Which of these 12 selenium-doped crystals reaches a change in volume per atom of 8.54 % within 0.30 %? Running them in turn with PBE in Quantum ESPRESSO 7.5.

Earlier calculations give the distance to the site's neighbours of each candidate. They are listed below.

\begin{tabular}{lrrr}
\hline
candidate & crystal structure & defect & mean distance to neighbours (Å) \\
\hline
Nb3S4 & P6\_3/m & Se-doped, cell of 28 atoms & 2.6720 \\
Ga4AsP3 & P3m1 & Se-doped, cell of 32 atoms & 2.5680 \\
AlIn5N6 & R3 & Se-doped, cell of 24 atoms & 2.5856 \\
La2Sb2TeS & P4/nmm & Se-doped, cell of 24 atoms & 3.0731 \\
Sc5AlN6 & C2/m & Se-doped, cell of 24 atoms & 2.4633 \\
LaCl3 & P6\_3/m & Se-doped, cell of 24 atoms & 3.3592 \\
NbP & I4\_1md & Se-doped, −2\% biaxial strain in the (001) plane, cell of 36 atoms & 2.5706 \\
GaInN2 & R3m & Se-doped, cell of 28 atoms & 2.4975 \\
InBF4 & Pnma & Se-doped, cell of 24 atoms & 2.1734 \\
Cd3HgTe4 & R3m & Se-doped, cell of 32 atoms & 2.7368 \\
AsH4F & P6\_3mc & Se-doped, cell of 36 atoms & 1.4954 \\
YSc2In2N5 & Cm & Se-doped, cell of 30 atoms & 2.6002 \\
\hline
\end{tabular}

Earlier results on selenium-doped crystals: as the distance to the site's neighbours rises, the change in volume per atom mostly falls. A larger distance to the site's neighbours usually means a smaller change in volume per atom. This guides which candidate to try. First candidate: Se-doped AlIn5N6. Change in volume per atom: 6.84 %. This is below the target, so a crystal with a smaller distance to the site's neighbours is next: Se-doped Sc5AlN6, with 2.4633 Å. It gives 6.08 %. Se-doped Sc5AlN6 breaks the trend. Cannot rely on distance to the site's neighbours alone. Search goes on. Under target, so smaller distance to the site's neighbours next. Candidate Se-doped InBF4, distance to the site's neighbours 2.1734 Å. Result: 8.43 %. The crystal we looked for is found. The search ends.